## Finding the strain along [111] under uniaxial stress that sets the density of GeC (zinc blende)

For GeC (zinc blende), the strain along [111] under uniaxial stress is adjusted until the density comes to 5.58 g/cm³, within 0.01 g/cm³. The density is calculated with PBE in the unnamed plane-wave code. Runs are available only at 0, +1.2, +2.4 and +3.6 %.

The first run, at 0 %, gives 5.75 g/cm³. So far the result is too high. Because stretching a crystal usually lowers its density, the search moved to +1.2 %. That run gave 5.69 g/cm³. From a straight line through the last two runs, the target lies at about +3.4 %. At +3.6 %, the nearest setting, the result is 5.58 g/cm³. The target of 5.58 g/cm³ is reached within the tolerance. The search ends here after three runs.

The following table gives every run from the text above. The rows follow the order of the runs.

| strain (%) | density (g/cm³) |
|---|---|
| 0 | 5.75 |
| 1.2 | 5.69 |
| 3.6 | 5.58 |